Finding the biaxial strain in the (100) plane that gives LiSbSe2 (I4_1/amd) a chosen density

Here is our question. At which biaxial strain in the (100) plane does the density of LiSbSe2 (I4_1/amd) reach 5.26 g/cm³, within 0.01 g/cm³? We answer it with r2SCAN calculations in VASP 6.6.1. Only the following settings can be chosen for a run: -1.5, -0.75, 0, +0.75 and +1.5 %.

Let us start with 0 %. The result is 5.19 g/cm³.

The current value is too low. Here the physics helps, since stretching a crystal usually lowers its density. The next setting is therefore -0.75 %. It gives 5.26 g/cm³. We have hit the target within the tolerance. The search is over.